**Search over biaxial strain in the (001) plane for a target density of ReMoTe2S2 (Imm2)**

I wanted to know at which biaxial strain in the (001) plane the density of ReMoTe2S2 (Imm2) reaches 7.713 g/cm³, within 0.010 g/cm³. I answered this with calculations using PET-OMAD-S in UPET 0.3.1. Only the settings -1, 0, +1 and +2 % are open to calculation here.

I started at −1 %, which gives 7.861 g/cm³. So far the value is too high. Since stretching a crystal usually lowers its density, I moved to +1 %, which gives 7.714 g/cm³. The result meets the target of 7.713 g/cm³ within the tolerance, so the search ends after two runs.